Adjusting biaxial strain in the (100) plane to reach a chosen density in Zr3Ge3N8 (C2)

Goal for Zr3Ge3N8 (C2): find the biaxial strain in the (100) plane that gives a density of 5.509 g/cm³, to within 0.004 g/cm³. Runs are done in SevenNet at the SevenNet-l3i5 level. The available settings are -1, -0.5, 0, +0.5 and +1 %, and no others can be run.

First run at 0 %: 5.490 g/cm³. Current value too low. As stretching a crystal usually lowers its density, -0.5 % is the setting to try now. It gives 5.511 g/cm³. Close enough to 5.509 g/cm³. Stopped after two runs. By interpolation, the 5.509 g/cm³ mark falls near -0.452 %.